Runs with r2SCAN+rVV10 in the unnamed code were made to find the biaxial strain in the (0001) plane at which GaS (R-3m) had a maximum zone-centre phonon frequency without LO shift of 357 cm⁻¹, within 2 cm⁻¹. Calculations could be carried out only at -2.4, -1.2, 0, +1.2 and +2.4 %.

At 0 %, the first run gave 366 cm⁻¹. The value was above the target. Since one run gave no direction, a second run followed at +1.2 %, giving 358 cm⁻¹. The tolerance was met at this point, and the search ended.